The band gap of 10 crystals of space group Pmm2 is calculated one candidate after another with HSE06@PBE in GPAW, until one is within 0.1 eV of 1.6 eV. The calculations used crystal structures relaxed with PBEsol.

Known values of mean atomic mass for each candidate are given in the table.

```
candidate,mean atomic mass (u)
SrZnAsI,89
SrMgZrHfO6,48
Mg3ZnSeS3,39
MgZnHg2S4,77
Ca3SbP,55
ZrHfGe2O6,51
Mg4Te3Se,70
Sr2HfPbO6,66
CaZr2PbS6,62
RbLiTa2O6,55
```

Earlier results for crystals of space group Pmm2 show that those with a higher mean atomic mass mostly have a smaller band gap. This was used to guide the choice.

The search begins with Mg4Te3Se, which gives 2.8 eV. Because the result is too high, SrZnAsI is calculated next, as its mean atomic mass of 89 u is higher. It gives 1.6 eV. Since the result agrees with 1.6 eV, this crystal is the one that was looked for.